Among 12 films that contain selenium, one is sought whose ionisation energy is 6.163 eV within 0.040 eV. Calculations with LDA in PySCF 2.15.1 are run on one candidate after another. The structures come from an earlier relaxation with PBEsol.

From earlier calculations, we already know the band gap of every candidate. The table lists them.

| candidate | crystal structure | film | band gap (eV) |
|---|---|---|---|
| CdSe(110) | zinc blende | 10.8 Å | 1.1 |
| PbSe(001) | rock salt | 18.3 Å | 0.7 |
| Ge2SnTe2Se(010) | Cm | 4.2 Å | 0.7 |
| In2SeS(100) | Pmn2_1 | 8.1 Å | 0.8 |
| SnPb4Te4Se(11-20) | R3m | 9.1 Å | 0.7 |
| ZnSe(10-10) | wurtzite | 10.3 Å | 1.6 |
| Cd2SeS(11-20) | P3m1 | 4.2 Å | 2.3 |
| SnPbTeSe(11-20) | R3m | 6.6 Å | 0.3 |
| Hg5Se4S(11-20) | R3m | 8.6 Å | 0.5 |
| Hg2TeSe(110) | – | 9 Å, Te at the surface | 0.5 |
| Ge2SeS(010) | Cm | 9.6 Å | 0.6 |
| Pb2SeS(11-20) | R-3m | 4.2 Å | 1.5 |

For films that contain selenium, the band gap and the ionisation energy have mostly risen together in earlier results. So we pick candidates with that in mind.

The search opens with ZnSe(10-10), whose ionisation energy is 5.703 eV. That is below the target. A crystal with a larger band gap should help, so Cd2SeS(11-20) (2.3 eV) is next, giving 6.169 eV. That matches 6.163 eV within the tolerance, so this is our crystal.